Here we ask which of 11 point defects in crystals that contain oxygen comes within 0.30 % of a change in volume per atom of 2.02 %. Calculations with PBEsol in VASP are run for one candidate after another. For each candidate, the distance to the site's neighbours is already known from earlier calculations. The values are collected in the following table.

| candidate | crystal structure | defect | mean distance to neighbours (Å) |
|---|---|---|---|
| ZrNbO4 | P-4m2 | Y-doped, cell of 24 atoms | 2.23 |
| AlBiO3 | R3c | 12.5% Hf | 2.16 |
| GaHO2 | Pmn2_1 | Sn-doped, cell of 32 atoms | 2.16 |
| Lu6WO12 | R-3 | 8.33% S | 2.59 |
| Zr3HfO8 | P-42m | 16.7% Y | 2.27 |
| Zn2Sn3O8 | P6_3mc | P-doped, cell of 26 atoms | 2.52 |
| HfTiNi2O6 | R3 | Fe-doped, cell of 40 atoms | 1.98 |
| Al4CdO7 | C2/c | 12.5% Hg | 2.20 |
| LiTaO3 | Cmcm | Sn-doped, cell of 30 atoms | 2.04 |
| ZnWO4 | P2/c | Bi-doped, cell of 24 atoms | 2.29 |
| Ta2O5 | Cmmm | P-doped, cell of 28 atoms | 2.02 |

Earlier results for point defects in crystals that contain oxygen show that those with a larger distance to the site's neighbours mostly have a larger change in volume per atom as well. We use this to guide the choice among the candidates. Starting with Bi-doped ZnWO4, we find a change in volume per atom of 6.53 %. That is too high, so next we take a crystal with a smaller distance to the site's neighbours: Fe-doped HfTiNi2O6, whose distance to the site's neighbours is 1.98 Å. It gives -0.58 %. Joining the last two results with a straight line points to a distance to the site's neighbours of about 2.09 Å. Among the remaining crystals, Sn-doped LiTaO3 is closest with 2.04 Å. It yields 0.72 %. The value lies below the target, so we turn to AlBiO3 with 12.5% Hf, whose distance to the site's neighbours of 2.16 Å is larger. It comes out at -1.41 %. With AlBiO3 with 12.5% Hf we ended up further from the target, contrary to the rule of thumb. Clearly distance to the site's neighbours does not decide everything, and we continue. We are too low, which points to a crystal with a larger distance to the site's neighbours. With 2.27 Å, Zr3HfO8 with 16.7% Y fits, and it gives 1.86 %. This is the crystal we were looking for.